Finding the strain along [001] under uniaxial stress that gives TiSi (Cmmm) a chosen Fermi velocity

At what strain along [001] under uniaxial stress does the Fermi velocity of TiSi (Cmmm) reach 4.579 ×10⁵ m/s, within 0.009 ×10⁵ m/s? Calculations with PBEsol in VASP answer this. The choice of setting is limited to -3.6, -2.4, -1.2 and 0 %.

A first calculation at -2.4 % gives 4.513 ×10⁵ m/s.

The value is too low. One run cannot tell the direction. We try -1.2 % next and get 4.574 ×10⁵ m/s. This is within the tolerance. The search ends.